**Choosing the strain along [1-100] under uniaxial stress for a target minimum direct gap in Ga4TeSe3 (P6_3mc)**

Our goal here: a minimum direct gap of 0.301 eV for Ga4TeSe3 (P6_3mc), within 0.005 eV, by choosing the right strain along [1-100] under uniaxial stress. All runs are done with rev-vdW-DF2 in Quantum ESPRESSO. Calculations are limited to this set: 0, +0.5, +1 and +1.5 %.

We start at +1 % and get 0.264 eV.

The value is below the target, but from a single run we cannot tell the direction. A second run at +0.5 % gives 0.298 eV. The result lies within the tolerance, which completes the search.